## Screening crystals that contain phosphorus for a chosen value of Young's modulus

I want to find which of 12 crystals that contain phosphorus has a Young's modulus of 251 GPa, within 7 GPa. I calculate the Young's modulus one candidate at a time with PET-OMat-S in UPET.

Below is the formation energy of each candidate, taken from earlier calculations.

```
candidate         formation energy (eV/atom)
Cd2Ge2As3P (C2)                      -0.0825
Al3As2P (Imm2)                       -0.5265
TaNb3As2P2 (Cm)                      -0.7936
In8As5P3 (Amm2)                      -0.2281
Al4As3P (Cm)                         -0.5096
Ag3SiP7 (P2_1/m)                     -0.0398
AlGa5As3P3 (Cm)                      -0.3927
Ni2PI (P-6m2)                        -0.0604
Ta4P3C (Pm-3m)                       -0.2430
Co2BiP (P-6m2)                       -0.0747
Ga4BiSbAsP (Cm)                      -0.1394
Ti3Mn3InP (Amm2)                     -0.2586
```

For crystals that contain phosphorus, earlier results suggest that the Young's modulus is mostly lower when the formation energy is higher. I pick the next candidate with this in mind.

For Ag3SiP7, the first candidate, I get 87 GPa.

The result is too low. Next is Al3As2P, whose formation energy is lower at -0.5265 eV/atom, and it gives 105 GPa.

Too low, so I move to a lower formation energy and pick TaNb3As2P2 (-0.7936 eV/atom). The result is 247 GPa.

I stopped here, since this crystal fits the target of 251 GPa.